In this section I try to find which of 11 crystals of three elements has a band gap of 1.044 eV to within 0.200 eV, calculating the band gap of one candidate after another with G0W0@LDA in ABINIT. Before these calculations, the structures of the crystals had been relaxed with a different method, PBE+D3(BJ).

For each candidate, the mean atomic mass is already known, as shown in the table below.

| candidate | structure | mean atomic mass (u) |
|---|---|---|
| Mg2IBr3 | P3m1 | 69.20 |
| ZrSnS4 | P-3m1 | 56.36 |
| BiTeCl | P6_3mc | 124.01 |
| HfPI | P3m1 | 112.12 |
| CaH2O2 | P-3m1 | 14.82 |
| AlCuF4 | Cmmm | 27.75 |
| ZrSeS | P3m1 | 67.42 |
| MgTiO3 | P4mm | 24.03 |
| WMoSe4 | P-6m2 | 99.28 |
| MgHgBr4 | P-4m2 | 90.75 |
| GaInS2 | R3m | 62.17 |

Earlier results for crystals of three elements show that those with a higher mean atomic mass mostly have a smaller band gap, and this trend was used to guide the choice of candidates.

The first calculation was done for ZrSnS4, and the result is 1.632 eV.

This is too high, so the next candidate should have a higher mean atomic mass: ZrSeS, with a mean atomic mass of 67.42 u, which gives 0.903 eV.

This value is sufficiently close to the target, so this crystal is the one the search was aiming for.